The question is which of 13 crystals of four elements has a maximum zone-centre phonon frequency without LO shift of 711.48 cm⁻¹, within 30.00 cm⁻¹. The maximum zone-centre phonon frequency without LO shift is calculated one candidate at a time with PBE in SIESTA.

Earlier calculations give the mean nearest-neighbour distance for every candidate. The following table lists them.

| candidate | structure | mean nearest-neighbour distance (Å) |
|---|---|---|
| La4SeSO4 | P2/m | 2.5590 |
| HfSi2SnO8 | I-4m2 | 1.7323 |
| TiCdCu2S4 | I-42m | 2.3414 |
| La2AgAu4Sn | R-3m | 3.0650 |
| SrLi4S2Br2 | P4/mmm | 2.5687 |
| Cs2YInBr6 | Fm-3m | 3.0920 |
| SrMgCuAs2 | P3m1 | 2.7026 |
| SrLi4Te2Br2 | P4/mmm | 2.8136 |
| Mg2ZnCdO4 | P4/mmm | 2.2332 |
| CaCdGeSe3 | P-6 | 2.7528 |
| Sr2BIN2 | R-3m | 2.1177 |
| ZrTiGe2O6 | Fm-3m | 2.1301 |
| RbKCu2O3 | R-3m | 2.1771 |

The choice of candidates follows a trend seen in earlier results for crystals of four elements. In these, a larger mean nearest-neighbour distance usually comes with a lower maximum zone-centre phonon frequency without LO shift. The search begins with CaCdGeSe3, which gives a maximum zone-centre phonon frequency without LO shift of 173.15 cm⁻¹. This is too low. A crystal with a smaller mean nearest-neighbour distance is next: Mg2ZnCdO4, with 2.2332 Å. It gives 544.26 cm⁻¹. From a linear estimate through the last two points, the target lies at a mean nearest-neighbour distance of about 1.9991 Å. Sr2BIN2, at 2.1177 Å, comes closest and returns 1721.77 cm⁻¹. The target is estimated at a mean nearest-neighbour distance of about 2.2168 Å by a straight line through the last two points, and RbKCu2O3, with 2.1771 Å, is the closest remaining choice. It gives 703.23 cm⁻¹. The tolerance is met by this crystal. The search took four runs in total.